Search over biaxial strain in the (0001) plane for a target mean nearest-neighbour distance in HfSe2 (CdI2 type)

For HfSe2 (CdI2 type), the biaxial strain in the (0001) plane was sought at which the mean nearest-neighbour distance equals 2.651 Å to within 0.002 Å, using VASP with optB86b-vdW. Only the settings -4.5, -3, -1.5 and 0 % can be used for the runs.

The search was started at 0 %, where a value of 2.674 Å was obtained. It is known that stretching a crystal usually moves its atoms apart. Because the current value is too high, -1.5 % was chosen next, and it yielded 2.662 Å. From a straight line through the last two points, the target is expected at approximately -2.9 %, so the nearest available setting, -3 %, was used next, giving 2.652 Å. With this result inside the tolerance, the search was concluded after three runs.